The thickness of a film with (11-20) faces at which the minimum direct gap of Cd2TeSe (P3m1) reaches 2.1 eV, within 0.1 eV, is determined from calculations with LDA in Quantum ESPRESSO. Runs can be carried out at 4.4, 6.6, 8.8 and 11 Å and at no other settings.

The search is started at 6.6 Å, which yields 1.6 eV.

With the value too low and the direction of change not yet known, a second setting, 4.4 Å, is tried. This gives 2.1 eV. This is within the tolerance of the target, 2.1 eV, and the search was ended after two runs.